# Controlling the volume per atom of GaCuO2 (R-3m) through the pressure

Which pressure brings the volume per atom of GaCuO2 (R-3m) to 10.456 Å³, within 0.030 Å³, was established by successive PET-OMat-S+D3(BJ) calculations with UPET. Only the settings 0, 2.5, 5, 7.5 and 10 GPa can be examined, as the runs are restricted to these values.

Starting at 5 GPa, the calculation gives 10.764 Å³.
It is known that pressure lowers the volume per atom. As the result so far was too high, the search continued with 10 GPa, yielding 10.459 Å³.
This lies within the tolerance, and the search ended there.